For Sc6InN7 (R-3m), the pressure is to be found at which the density comes to 5.06 g/cm³, with a tolerance of 0.01 g/cm³. The runs are done with PET-MAD-S 1.6 in UPET. Only the settings 0, 2, 4 and 6 GPa can be used for the runs.

First, 0 GPa is tried. This gives 5.01 g/cm³. Because pressure raises the density, a value that is too low indicates on which side the next setting should lie. The setting 2 GPa was taken and yielded 5.06 g/cm³. Since the tolerance is satisfied, the search stops at this point, after two runs.